**Determination of the strain along [11-20] under uniaxial stress that yields a prescribed transverse strain in TiNiSi4 (R-3m)**

The strain along [11-20] under uniaxial stress at which the transverse strain of TiNiSi4 (R-3m) reaches -0.27 %, within 0.03 %, is sought here by calculations with MACE-MPA-0 in MACE. The settings considered here are restricted to -1, -0.5, +0.5 and +1 %.

The first run, at -1 %, yields 0.28 %.

It is known that a crystal that is stretched in one direction usually shrinks across it. With the current value too high, the calculation was therefore repeated at -0.5 %, which yielded 0.14 %.

From a straight line through the two most recent results, the target is expected at about +0.96 %. The run is made at +1 %, the nearest available setting, and gives -0.28 %.

The result is therefore sufficiently close to the target of -0.27 %, and no further runs were needed.